Calculations with PBE in GPAW are used to search 12 crystals of three elements. The target is a minimum direct gap of 2.993 eV, with a tolerance of 0.100 eV. One candidate is calculated at a time. Earlier calculations give the formation energy for every candidate. The following table lists them.

```
candidate	structure	formation energy (eV/atom)
Si6Ge5Sn	Cm	0.05
GeAs2S4	Pnma	-0.16
ZnCdSe2	P3m1	-0.64
Rb5CuSe3	P-62m	-0.84
K2SnCl6	P4/mnc	-1.51
InAlN2	Cm	-0.54
Rb2BrCl	P4mm	-1.86
AlAgSe2	I-42d	-0.62
Zr3Hf2O10	C2/m	-3.39
Zr5SiN8	I-4	-1.27
LaNbO4	Pmc2_1	-3.08
Al4SbAs3	Pmm2	-0.39
```

Earlier results for crystals of three elements show a pattern. Those with a higher formation energy mostly have a smaller minimum direct gap. This guides the choice of candidates.

The first candidate is ZnCdSe2. Its minimum direct gap comes out as 0.642 eV. The value is too low. A lower formation energy is called for, so LaNbO4 comes next (-3.08 eV/atom). The result is 2.966 eV. This is the crystal we were looking for.